In this section I look for the pressure that brings the volume per atom of CaCuO2 (P4/mmm) to 10.10 Å³, within 0.07 Å³, with calculations done in the unnamed code at the PBEsol level. Only the settings 0, 5, 10 and 20 GPa were available for the runs.

The first run, at 0 GPa, gives 11.47 Å³. Physics gives a clear hint here: pressure lowers the volume per atom. With the value too high, the next setting to try was 5 GPa, and it produced 11.05 Å³. The last two runs give a straight line that meets the target at roughly 16.3 GPa, and the run at the closest available setting, 20 GPa, gives 10.13 Å³. This meets the target of 10.10 Å³ within the tolerance, which brought the search to an end.